### Mean nearest-neighbour distance of GeBi2Te4 (single layer) as a function of biaxial strain in its plane

The question addressed here is which biaxial strain in its plane gives GeBi2Te4 (single layer) a mean nearest-neighbour distance of 3.0506 Å, with a tolerance of 0.0010 Å. The answer is obtained from MACE-MPA-0 calculations in MACE. Runs can be carried out at -1, 0, +1 and +2 % only.

The first run, at 0 %, gives 3.0354 Å. At this stage the result is too low. It is known that stretching a crystal usually moves its atoms apart. The search therefore moves to +1 %, where the calculated value is 3.0430 Å. From the last two points, a linear estimate puts the target at roughly +2.0 %. Using +2 %, the nearest available setting, the calculation gives 3.0509 Å. As this lies within the tolerance, the search terminates here.